This search targets a minimum direct gap of 1.70 eV, within 0.02 eV, for AlInO3 (Cm), varying the biaxial strain in the (010) plane. All runs use PBEsol in SIESTA. The calculations used structures previously relaxed with PBE. Calculations are available only at the following settings: -1, 0, +1 and +2 %.

Run 1 is made at 0 % and gives 1.91 eV.

Being too high, and with the direction not yet known from one run, the result calls for a second run at +2 %. This gives 1.69 eV.

This meets the target within the tolerance. In total, two runs were needed.

Interpolation between the runs gives about +1.91 % as the setting for exactly 1.70 eV.